Target for this search: a mean nearest-neighbour distance of 2.6573 Å for Al3Mo (I4/mmm), within 0.0040 Å, set by choosing the strain along [110] under uniaxial stress. The runs are done with r2SCAN in VASP 6.6.1. At present, the calculations can be carried out at -0.8, 0, +0.8 and +1.6 % only.

At +0.8 %, the first result is 2.6707 Å.

So far the result is too high. It is known that stretching a crystal usually moves its atoms apart. Following this, the search moves to 0 % and obtains 2.6705 Å.

Next comes -0.8 %, further along the same direction, because the last step was too small. The result is 2.6491 Å.

The search ends without a setting that meets the tolerance. Results for the neighbouring settings -0.8 % and 0 % bracket 2.6573 Å, yet both miss it. Closest is -0.8 %, with 2.6491 Å, and linear interpolation places the target near -0.49 %.